Using SevenNet with SevenNet-l3i5, we search for the strain along [0001] under uniaxial stress at which the uniaxial stress of LiBS2 (P3m1) comes to 2.60 GPa within 0.30 GPa. The choice is restricted to the settings -2, -1, +1 and +2 %, since runs are possible at these values only.

Our first run is at -1 % and gives -1.31 GPa.

It is well established that more stretching needs more tensile stress. With the current value too low, the sensible next choice is +2 %, and it yields 2.62 GPa.

That is within the tolerance, so the search stops here.

By interpolation between the runs, 2.60 GPa itself corresponds to about +1.98 %.